In this exercise we ask at which biaxial strain in the (001) plane the volume per atom of Ge2SiN4 (P2_1/m) reaches 11.62 Å³, within 0.02 Å³. We answer it with LDA calculations in VASP 6.6.1. The available settings are limited to 0, +0.8, +1.6 and +2.4 %.

The first run, at 0 %, gives 11.50 Å³. So far the result is too low. Here it helps that stretching a crystal usually gives it more volume. Following that, we move to +1.6 %, which gives 11.73 Å³. Using a linear estimate through the last two points gives about +0.83 %. The nearest setting is +0.8 %, and there the value is 11.62 Å³. The result falls within the tolerance, so the search is finished after three runs.

All of the runs so far are collected in the following table, listed in the order they were made.

```
strain (%)  volume per atom (Å³)
0                          11.50
1.6                        11.73
0.8                        11.62
```